### The volume per atom of AlSb (R-3m) as a function of pressure: work so far

Using r2SCAN in GPAW 26.7.0, we search for the pressure that brings the volume per atom of AlSb (R-3m) to 20.3 Å³, accepting any result within 0.1 Å³. The setup allows runs at 0, 2, 4 and 8 GPa only, and nothing in between.

At 0 GPa, the starting point, the result is 22.5 Å³. Our current value was too high. Physics helps here: pressure lowers the volume per atom. That fixes the side of the next setting, 2 GPa, and the run there gave 21.8 Å³. The last two runs define a straight line that crosses the target at about 6.3 GPa. At 8 GPa, the closest setting we can use, the result is 20.3 Å³. This result is inside the tolerance, so the search is complete.

All runs mentioned above appear in the table below, in the same order in which they were made.

| pressure (GPa) | volume per atom (Å³) |
|---|---|
| 0 | 22.5 |
| 2 | 21.8 |
| 8 | 20.3 |